How the biaxial strain in the (001) plane sets the mean nearest-neighbour distance of Li2CN2 (I4/mmm)

The question is simple: for which biaxial strain in the (001) plane does the mean nearest-neighbour distance of Li2CN2 (I4/mmm) come to 1.5399 Å, within a margin of 0.0004 Å? Calculations with LDA in VASP 6.6.1 supply the answer. The calculations can only be run at a fixed set of settings, however: -1, -0.5, 0, +0.5 and +1 %.

At 0 %, the starting point, the result is 1.5421 Å. Because stretching a crystal usually moves its atoms apart, a value that is too high points towards -1 %. Running that setting yields 1.5381 Å. On a straight line through the last two points, the target falls at about -0.55 %. The closest setting we can use is -0.5 %, and it yields 1.5401 Å. The result is within the tolerance, so the search finishes after three runs.